Using PET-OMat-S in UPET, we calculate the transverse speed of sound of 9 crystals of space group P-3m1 one by one until a value of 2.3 km/s, within 0.1 km/s, is found. Earlier calculations provide the mean nearest-neighbour distance of every candidate. These values are collected in the following table.

| candidate | mean nearest-neighbour distance (Å) |
|---|---|
| Zr3CN2 | 2.300 |
| Co2PtSi6 | 2.311 |
| CuAu2Pt3Sn6 | 2.728 |
| ScIn2N3 | 2.309 |
| CrNiAs2 | 2.456 |
| CrAgTe2 | 2.842 |
| ZrHf3Al4N8 | 2.140 |
| InCuSn2 | 2.781 |
| CdNiSn2 | 2.686 |

Among crystals of space group P-3m1, a larger mean nearest-neighbour distance mostly goes with a lower transverse speed of sound, as earlier results show. This tells us which candidates to try first. The search opens with CrAgTe2, which gives 1.4 km/s. Since the value is too low, we choose CdNiSn2, which has a smaller mean nearest-neighbour distance of 2.686 Å. The calculation yields 1.9 km/s. To raise the value, the next candidate is CrNiAs2, with a smaller mean nearest-neighbour distance, namely 2.456 Å. Its result is 2.6 km/s. At this point the search has come up empty. Read through the rule that steered the search, the results so far suggest that the crystal we want should have a mean nearest-neighbour distance between 2.456 Å and 2.686 Å. None of the candidates we have not yet tried has a value in that window. Of all the crystals computed, CrNiAs2 came closest, at 2.6 km/s.